This section searches 12 crystals that contain samarium for a formation energy of −1.587 eV/atom, with a tolerance of 0.050 eV/atom. The calculations use PBE in VASP and proceed candidate by candidate. Earlier calculations give the volume per atom of every candidate. These values are collected in the following table.

<table>
<tr><th>candidate</th><th>structure</th><th>volume per atom (Å³)</th></tr>
<tr><td>Ba3SmCrTe6</td><td>R-3c</td><td>35.74</td></tr>
<tr><td>Sm2Fe3As4</td><td>Ibam</td><td>17.55</td></tr>
<tr><td>SmCd</td><td>CsCl type</td><td>29.77</td></tr>
<tr><td>Sm2Mn3Si5</td><td>Ibam</td><td>15.89</td></tr>
<tr><td>SmSbTe</td><td>P4/nmm</td><td>30.29</td></tr>
<tr><td>SmScFe4Si4</td><td>Pma2</td><td>14.11</td></tr>
<tr><td>SmV2Fe10</td><td>Immm</td><td>13.03</td></tr>
<tr><td>Sm3VSb5</td><td>P6_3/mcm</td><td>26.15</td></tr>
<tr><td>SmGa3Pt</td><td>I-4m2</td><td>19.67</td></tr>
<tr><td>SmNiGe3</td><td>Cmmm</td><td>18.69</td></tr>
<tr><td>Sm3GaNiS7</td><td>P6_3</td><td>21.31</td></tr>
<tr><td>Sm2V2Ni3Ge3</td><td>Ibam</td><td>17.21</td></tr>
</table>

Among crystals that contain samarium, a larger volume per atom has in earlier results mostly gone together with a lower formation energy. The search draws on this tendency. A first calculation for Sm2Fe3As4 gives a formation energy of −0.708 eV/atom. The value lies above the target. A larger volume per atom is called for, and SmSbTe, at 30.29 Å³, gives −1.049 eV/atom. The result exceeds the target. We therefore turn to Ba3SmCrTe6, whose volume per atom of 35.74 Å³ is larger. Its value is −1.587 eV/atom. The tolerance is satisfied. The search ends with this crystal.